We want to find the thickness of a film with (11-20) faces at which TiAl4 (R-3m) has a work function of 3.919 eV, within 0.010 eV. The runs are done with PBE, using VASP. It is worth stating the constraint explicitly: the only settings available for runs are 4.4, 5.9, 7.3 and 8.8 Å.

At 7.3 Å, the starting point, the result is 3.766 eV. The value is below the target. With a single point the direction is not yet known, so a second run follows at 4.4 Å. It gives 3.962 eV. The target lies between the results at 4.4 Å and 7.3 Å, so we try 5.9 Å, which lies between them. It gives 3.923 eV. This is within the tolerance, and the search is complete after three runs.